I look for a maximum gap near the Fermi level of 0.55 eV, within 0.10 eV, among 12 gallium-doped crystals that contain germanium. Each candidate is calculated separately with r2SCAN in the unnamed plane-wave code. I start from the changes in volume per atom calculated earlier for each candidate.

```
candidate    crystal structure                      defect  change in volume (%)
MgZnSiGeO6                  R3  Ga-doped, cell of 40 atoms                   1.8
Ge2SnTe2Se                  Cm  Ga-doped, cell of 24 atoms                  -2.4
In2Ge2O7                 Fd-3m  Ga-doped, cell of 44 atoms                   0.7
BaLiAgGeSe4                I-4  Ga-doped, cell of 32 atoms                  -0.6
SiGeO4                    Cmmm  Ga-doped, cell of 48 atoms                   1.7
Ag2GeS3                 Cmc2_1  Ga-doped, cell of 36 atoms                  -0.5
BaGeB2O6                   R-3  Ga-doped, cell of 70 atoms                   0.4
SiGe3                    P-4m2  Ga-doped, cell of 64 atoms                   0.2
Si5Ge6Sn                    C2  Ga-doped, cell of 48 atoms                  -1.0
Si7Ge                       Pm  Ga-doped, cell of 32 atoms                   0.3
BeCdGe2As4                 I-4  Ga-doped, cell of 40 atoms                  -0.1
CaGe2O5                   Pbam  Ga-doped, cell of 32 atoms                   1.0
```

Earlier results for gallium-doped crystals that contain germanium show that those with a larger change in volume per atom mostly have a larger maximum gap near the Fermi level. I use this to choose candidates. Starting with Ga-doped BaGeB2O6: 4.77 eV. The result is above the target, so the next pick has a smaller change in volume per atom. That is Ga-doped Ge2SnTe2Se, with -2.4 %, and it gives 0.36 eV. Below target. The next choice is Ga-doped Si5Ge6Sn, with a larger change in volume per atom of -1.0 %, giving 0.63 eV. That is the crystal sought. I needed three runs to find it.